For W2SeS3 (P3m1), the biaxial strain in the (0001) plane is to be found at which the band gap equals 0.74 eV to within 0.02 eV. The question is answered by calculations with PBE+D3(BJ), using VASP 6.6.1. No settings other than -2.4, -1.2, 0, +1.2 and +2.4 % were considered in the calculations.

The search is started at 0 %, where 0.84 eV is obtained. The value is too high. Since one run does not show which way to go, a second run is made at −2.4 %. It gives 0.88 eV. The search is turned to the other side, to +2.4 %, because the last step went the wrong way. The result is 0.53 eV.

The target lies between the results at 0 % and +2.4 %, so +1.2 %, which lies between them, is taken next. It gives 0.75 eV. The deviation from the target is within the tolerance. The search was therefore closed. From an interpolation between the runs, exactly 0.74 eV is expected at about +1.25 %.